Among 16 crystals that contain sulfur, I'm looking for one whose shear modulus comes to 29.29 GPa, within 2.00 GPa. Method: PET-OMAD-S+D3(BJ) in UPET 0.3.1, one candidate per run.

We already have the volume per atom for all candidates from earlier calculations:

```
candidate            volume per atom (Å³)
WMo3S8 (Pmm2)                      16.342
BaAg2S2 (P-3m1)                    21.922
ZnBeS2 (Pmc2_1)                    16.088
W2TeS3 (Pmn2_1)                    18.268
Mo4TeSe3S4 (P3m1)                  17.911
Bi4Sb4Te6Se3S3 (Pm)                27.419
Cd3Te2S (P3m1)                     29.774
ZnCdHgS3 (Imm2)                    22.260
W2Mo2TeS7 (P3m1)                   17.152
YBi2SbS6 (Cm)                      23.587
Cd4TeSe2S (Pmm2)                   27.733
Bi2TeSeS (R3m)                     27.305
Mg4TeSe2S (Pmm2)                   25.884
BiSbTe2S (R3m)                     27.851
Zr3HfPb4S12 (Pm)                   21.377
Mg5Te2Se2S (Imm2)                  27.016
```

Past results on crystals that contain sulfur point one way. A larger volume per atom usually comes with a lower shear modulus, and that helps decide what to try.

Starting with BaAg2S2, the calculated shear modulus is 18.55 GPa. Too low. Going to a smaller volume per atom, I picked Mo4TeSe3S4 (17.911 Å³), which gives 46.45 GPa. A linear estimate from the two most recent results suggests a volume per atom of approximately 20.378 Å³. The nearest remaining candidate is Zr3HfPb4S12, with 21.377 Å³, which yields 28.56 GPa. That is the one. Finished after three runs.